### Solving for biaxial strain in the (001) plane: the volume per atom of Ru2SiGe (P2_1)

For Ru2SiGe (P2_1), we search for the biaxial strain in the (001) plane at which the volume per atom equals 13.407 Å³ within 0.006 Å³. All runs use SevenNet-l3i5+D3(BJ) in SevenNet 0.13.0. Only -3, -2, -1 and 0 % are available as settings for the runs.

We start at 0 % and obtain 13.494 Å³. The current result is too high. We use the fact that stretching a crystal usually gives it more volume and choose -1 % as the next setting. This run gives 13.441 Å³. A linear estimate puts the target at about -1.6 %. The closest available setting is -2 %, which yields 13.404 Å³. With this run the target 13.407 Å³ is met within the tolerance. The search is complete after three runs.

The following table collects the runs in the sequence in which they are carried out.

| strain (%) | volume per atom (Å³) |
|---|---|
| 0 | 13.494 |
| -1 | 13.441 |
| -2 | 13.404 |